### Finding a target ionisation energy among films that contain selenium

Among 12 films that contain selenium, we looked for one with an ionisation energy of 5.213 eV, within 0.050 eV. The ionisation energy was calculated with PBEsol in VASP, candidate by candidate. We started from earlier results. The table gives the band gap for each candidate.

| candidate | crystal structure | film | band gap (eV) |
|---|---|---|---|
| Hg5TeSe2S2(100) | Imm2 | 6.5 Å | 0.5 |
| Ge5Te2Se2S(010) | Cm | 8.0 Å | 0.7 |
| Mg2SeS(010) | Pmmn | 16.0 Å | 1.9 |
| GePbSeS(100) | Pmn2_1 | 8.1 Å | 0.9 |
| Sb2Te2Se(010) | C2/m | 6.3 Å | 0.3 |
| BaTiSe3(11-20) | P3m1 | 6.8 Å | 1.3 |
| AlGaSe3(010) | Cm | 7.6 Å | 1.0 |
| Mg5Zn5Te4Se6(11-20) | – | 10 Å, Te at the surface | 2.2 |
| MgZn4Se4S(11-20) | R3m | 8.0 Å | 2.1 |
| Zn3BeSeS3(11-20) | R3m | 5.6 Å | 2.2 |
| Pb3TeSe2(001) | Immm | 13.2 Å | 0.7 |
| Pb7Se2S5(010) | C2/m | 8.5 Å | 0.5 |

We relied on a trend seen in films that contain selenium. Where the band gap was larger, the ionisation energy was mostly higher too. The next candidate was picked on that basis.

A first calculation on Ge5Te2Se2S(010) gave an ionisation energy of 4.789 eV. The value fell short, so we moved to a larger band gap. BaTiSe3(11-20), at 1.3 eV, gave 4.971 eV. We drew a straight line through the last two results. It reached the target at a band gap of about 2.1 eV. The closest remaining candidate was MgZn4Se4S(11-20) (2.1 eV). It gave 5.846 eV. Too high. The next candidate needed a smaller band gap. Mg2SeS(010) had 1.9 eV and gave 5.014 eV. The target window for band gap was set at 1.9 eV to 2.1 eV. It followed from the earlier results and the rule that guided the search. No candidate left untried had a band gap inside it. The nearest value was Mg2SeS(010)'s, 5.014 eV. The search ended there.